# Matching a required ionisation energy within films with (11-20) faces

Objective: identify which of 11 films with (11-20) faces has an ionisation energy of 4.63 eV, within 0.10 eV. The ionisation energy is calculated with PW91 in SIESTA, one candidate at a time. The crystal structures were relaxed beforehand with a different method, PBE. Band gap for each candidate, from earlier calculations:

| candidate | crystal structure | film | band gap (eV) |
|---|---|---|---|
| ScAlN2(11-20) | – | 9 Å, Al at the surface | 0.952 |
| Sc3Al2GaN6(11-20) | – | 9 Å, Ga at the surface | 0.973 |
| Al2BAs3(11-20) | P3m1 | 5.8 Å | 0.206 |
| Al2PN(11-20) | P3m1 | 15.7 Å | 0.525 |
| AlGaAsN(11-20) | P3m1 | 7.2 Å | 0.543 |
| Si5Ge(11-20) | P3m1 | 5.9 Å, H-capped | 1.539 |
| MgZn2SeS2(11-20) | P3m1 | 5.9 Å | 2.742 |
| Li2TaSbO6(11-20) | R-3 | 5.2 Å | 2.448 |
| Zn5SeS4(11-20) | R3m | 3.9 Å | 3.179 |
| Si2GeC(11-20) | R3m | 3.6 Å | 0.842 |
| SiC3(11-20) | R3m | 4.3 Å | 0.483 |

For films with (11-20) faces, earlier results show that those with a larger band gap mostly have a higher ionisation energy. The next candidate is chosen on this basis.

1. The search starts with Al2BAs3(11-20), which gives 4.47 eV.
2. The last value is too low. Moving to a larger band gap, the next candidate is SiC3(11-20), with 0.483 eV. It gives 4.57 eV.

The target of 4.63 eV is met by this crystal, and the search stops here.